I sought, among 12 crystals that contain hafnium, a crystal with a bulk modulus of 261 GPa within 7 GPa. The bulk modulus was computed with PET-OMat-S in UPET 0.3.1, one candidate at a time. From earlier calculations, the formation energy of each candidate is already known. I list these values in the following table.

| candidate | formation energy (eV/atom) |
|---|---|
| HfNb3CN3 (Amm2) | -1.0906 |
| HfTiN (Pmn2_1) | -1.2937 |
| HfTiCo4Si4 (Cmmm) | -0.6830 |
| ZrHfAlAsTe2 (P-4m2) | -0.7658 |
| HfTa2N3 (P2/m) | -1.2063 |
| Hf2Ge2PI (P4mm) | -0.5295 |
| HfNiRu2Si4 (Pm) | -0.4431 |
| Zr4Hf2Ni3Pt3Ge6 (P-4m2) | -0.8617 |
| Hf3Mn (P4/mmm) | -0.0521 |
| Hf2SiGe (Pmc2_1) | -0.7047 |
| ZrHf3Ti4Si8 (Pm) | -0.7926 |
| Hf3Ni4Si (Pm) | -0.4945 |

Earlier results for crystals that contain hafnium show that those with a higher formation energy mostly have a lower bulk modulus. I use this to guide the choice of the next candidate.

The search starts with HfNiRu2Si4. Its bulk modulus is 160 GPa.

As the value is too low, I went on to HfNb3CN3, whose formation energy of -1.0906 eV/atom is lower. The calculation gives 260 GPa.

That matches the target of 261 GPa, and the search among the crystals is complete.